# Which of the crystals that contain copper has the wanted maximum zone-centre phonon frequency without LO shift

The task here is to find, among 9 crystals that contain copper, a crystal whose maximum zone-centre phonon frequency without LO shift is 282.1 cm⁻¹ within 10.0 cm⁻¹. Each candidate is calculated in turn with PBE+D3(BJ) in VASP 6.6.1.

The following table gives the bulk modulus for each candidate. All values come from earlier calculations.

| candidate | bulk modulus (GPa) |
|---|---|
| Cu2WSe2S2 (Fmm2) | 32.2 |
| AlCuI4 (C2/m) | 20.2 |
| CuAuO4F2 (C2) | 32.2 |
| GaCuI4 (C2/m) | 21.5 |
| CuAsPCl (P3m1) | 49.2 |
| Cu2WSe2S2 (Cmm2) | 29.6 |
| Cu2ICl (P4mm) | 25.1 |
| CuSnO2 (I4mm) | 87.6 |
| CuSe3 (P4/mmm) | 50.6 |

We know from earlier results that, within crystals that contain copper, a higher bulk modulus usually comes with a higher maximum zone-centre phonon frequency without LO shift, and we let this guide the choice. Our first calculation is for CuAsPCl, and the result is 361.6 cm⁻¹. The result lies above the target, and we therefore turn to a crystal with a lower bulk modulus: CuAuO4F2, whose bulk modulus is 32.2 GPa. It gives 1141.2 cm⁻¹. For CuAuO4F2 the value has moved the wrong way, although the bulk modulus suggested otherwise. This is a reminder that the bulk modulus is only a rough guide, and the search continues. We are above the target, so a crystal with a lower bulk modulus comes next. For AlCuI4, with 20.2 GPa, the value is 281.6 cm⁻¹. With this value inside the tolerance, the search is complete after three runs, and this crystal is the one sought.